## A search over crystals of space group Cm for a chosen value of band gap

We have 8 crystals of space group Cm and want one with a band gap of 2.2 eV, allowing 0.1 eV. Calculations with PBEsol0 in the unnamed code are made for one candidate at a time. The crystal structures used here had been relaxed beforehand with PBEsol.

For every candidate the mean atomic mass is known beforehand, and we list it below.

| candidate | mean atomic mass (u) |
|---|---|
| LuScGa2O6 | 45.54 |
| In4I2BrCl | 103.55 |
| NbVO5 | 31.98 |
| Sc2AlGaSiO8 | 26.36 |
| GaInN2 | 53.14 |
| In3Ag5O4 | 78.98 |
| InAlN2 | 42.45 |
| TaVO5 | 44.56 |

For crystals of space group Cm, earlier results suggest that mean atomic mass and band gap mostly move in opposite directions. A candidate with a higher mean atomic mass is therefore likely to have a smaller band gap, and we choose accordingly.

1. Starting with Sc2AlGaSiO8, we obtain 6.1 eV.
2. The value lies above the target. Moving to a higher mean atomic mass, we calculate In3Ag5O4, whose mean atomic mass is 78.98 u, and get 0.2 eV.
3. By a straight-line estimate, we want a mean atomic mass of about 61.14 u. The remaining candidate closest to this is GaInN2, at 53.14 u, and it gives 2.2 eV.

This is the crystal we were looking for, and the search ends here after three runs.